Among 10 silicon-doped crystals that contain nitrogen, we look for a change in volume per atom of 4.975 %. A deviation of up to 0.200 % is accepted. Candidates are calculated one by one with SevenNet-0, using SevenNet 0.13.0. Here is the distance to the site's neighbours for each candidate, taken from earlier calculations.

```
candidate,crystal structure,defect,mean distance to neighbours (Å)
AlGaAsN,P3m1,"Si-doped, cell of 32 atoms",2.32
Y2ScInN4,Pmmm,"Si-doped, cell of 32 atoms",2.61
Al5InN6,P3m1,"Si-doped, cell of 48 atoms",1.82
B2PN,R3m,"Si-doped, cell of 28 atoms",1.76
ScAlN2,Cm,"Si-doped, cell of 36 atoms",2.05
AlGa5N6,Cm,"Si-doped, cell of 48 atoms",1.79
Al4PN3,Pm,"Si-doped, cell of 32 atoms",2.40
AlBPN,P3m1,"Si-doped, cell of 36 atoms",1.82
Sc3GaN4,Pmm2,"Si-doped, cell of 32 atoms",2.02
Sc2InN3,I4/mmm,"Si-doped, cell of 30 atoms",2.52
```

We use a trend from earlier results. In silicon-doped crystals that contain nitrogen, the change in volume per atom is mostly larger when the distance to the site's neighbours is larger.

1. The search begins with Si-doped Al5InN6, which gives −0.534 %.
2. Below the target. Next candidate: Si-doped Sc2InN3, with a larger distance to the site's neighbours of 2.52 Å. Result: 5.960 %.
3. A straight line through the last two results puts the target at a distance to the site's neighbours of about 2.41 Å. Of the remaining candidates, Si-doped Al4PN3 comes nearest (2.40 Å). It gives 3.346 %.

The search ends here without a match. The results so far and the search rule place the wanted distance to the site's neighbours between 2.40 Å and 2.52 Å. No untried candidate falls in that range. The closest result is that of Si-doped Sc2InN3, at 5.960 %.